**Which of the crystals that contain sulfur has the wanted band gap**

This section searches 12 crystals that contain sulfur for one with a band gap of 2.58 eV. A deviation of 0.10 eV is allowed. Each candidate is calculated separately with HSE03 in VASP. These calculations start from structures that had already been relaxed with r2SCAN. The following table gives the mean atomic mass of each candidate, which is already known.

```
candidate             mean atomic mass (u)
Hg5TeSeS3 (Imm2)                     130.6
ZnPb3Se2S2 (Cm)                      113.6
MgIn4CdS8 (F-43m)                     60.9
Cd4Hg2Se5S (Cm)                      106.5
Mg2Ge2Te3Se2S (Cm)                    76.7
Sr4SeS3 (Pm-3m)                       65.7
CdHgSeS (R3m)                        106.0
SnPb4TeS4 (R3m)                      120.3
Zn5TeSeS3 (Imm2)                      63.0
MgAl2In2CdS8 (Imm2)                   48.3
PbS (P4_2/mmc)                       119.6
GaAgTeS (I2_12_12_1)                  84.3
```

Earlier results for crystals that contain sulfur show a trend. Those with a higher mean atomic mass mostly have a smaller band gap. We use this to guide the choice.

First, Zn5TeSeS3 is calculated. The result is 1.91 eV. This is too low. The next choice is MgAl2In2CdS8, which has a lower mean atomic mass of 48.3 u. Its result is 2.59 eV. The target of 2.58 eV is met within the tolerance. The search over crystals took two runs.